**Finding the biaxial strain in the (0001) plane at which Ga2Ge2S5 (P-3m1) reaches a target mean nearest-neighbour distance**

For Ga2Ge2S5 (P-3m1), we look for the biaxial strain in the (0001) plane that gives a mean nearest-neighbour distance of 2.4512 Å within 0.0010 Å. Each run is a calculation with LDA in GPAW. Each run must use one of the following settings: -3.6, -2.4, -1.2 and 0 %.

At 0 %, the calculation yields 2.4790 Å. Because the current value is too high and stretching a crystal usually moves its atoms apart, the setting is moved accordingly. The run at -2.4 % gives 2.4605 Å.

A linear estimate from the last two runs places the target near -3.6 %. We therefore run at -3.6 %, the closest setting available, and obtain 2.4518 Å. This agrees with the target of 2.4512 Å within the tolerance, which concludes the search after three runs.